Screening films that contain selenium for a specified electron affinity

Which of 12 films that contain selenium has an electron affinity of 4.601 eV, to within 0.030 eV? To answer this, the electron affinity is calculated with PW91 in VASP 6.6.1 for one candidate at a time. The geometries were not optimised in this step, having previously been relaxed with PBEsol.

The table below lists the band gap of each candidate, taken from earlier calculations.

```
candidate,crystal structure,film,band gap (eV)
Ge2SnTe2Se(010),Cm,6.3 Å,0.4
ZnHgSeS(11-20),P3m1,4.0 Å,2.1
ZnCdSeS(11-20),R3m,8.1 Å,1.8
Sc2GeTe2Se2(010),Imm2,8.5 Å,0.6
Hg3Te2Se(11-20),P3m1,9.0 Å,0.6
SiSnSeO3(010),–,"9 Å, Se at the surface",0.7
SnPb4TeSe4(11-20),R3m,4.3 Å,1.3
Pb3TeSeS(11-20),P3m1,10.9 Å,0.6
Zn2HgTe2Se(11-20),P3m1,8.6 Å,1.3
CdPb2SeS2(10-10),P-3m1,3.6 Å,0.5
ZnCdSe2(11-20),P3m1,6.2 Å,2.0
MgHg2SeS2(100),I-4m2,8.4 Å,1.1
```

In earlier results for films that contain selenium, the band gap and the electron affinity mostly move in opposite directions, those with a larger band gap having a smaller electron affinity. This serves as a guide to the choice. ZnCdSe2(11-20) is calculated first and gives 3.899 eV. Since the value falls short of the target, the next candidate should have a smaller band gap. The choice falls on SiSnSeO3(010) (0.7 eV), which gives 4.792 eV. The last two results, joined by a straight line, point to a band gap of about 1.0 eV. This is best matched among the remaining candidates by MgHg2SeS2(100) (1.1 eV), for which the value is 4.595 eV. This crystal is therefore the one sought, and the search ends.